From a set of 10 crystals of four elements, a crystal with an effective electron mass of 0.300 mₑ, within 0.030 mₑ, is to be found by successive PBE calculations with CP2K. For each candidate, the minimum direct gap obtained in earlier calculations is summarised in the table below.

```
candidate,structure,minimum direct gap (eV)
SrTi2SnO6,Amm2,2.32
RbKCd2F6,Fm-3m,3.07
CaPb3Se2S2,R-3m,0.73
TaVAl2O8,P2,1.84
MgCdSn2O6,Cm,1.15
NaHfCuN2,P-4m2,0.86
HfZn2GeO6,R3,2.81
HfSnPb2O6,R3m,2.91
MgAg2SiS4,Pmn2_1,1.47
Sr2YInTe5,Cmc2_1,0.84
```

The choice of candidates is guided by earlier results for crystals of four elements, in which those with a larger minimum direct gap mostly show a larger effective electron mass.

For Sr2YInTe5, chosen as the starting candidate, the effective electron mass is found to be 0.198 mₑ. The result lies below the target, and the next candidate is therefore NaHfCuN2, whose minimum direct gap is larger at 0.86 eV. A value of 0.285 mₑ is obtained. This result is within the tolerance, so this crystal was identified as the one sought.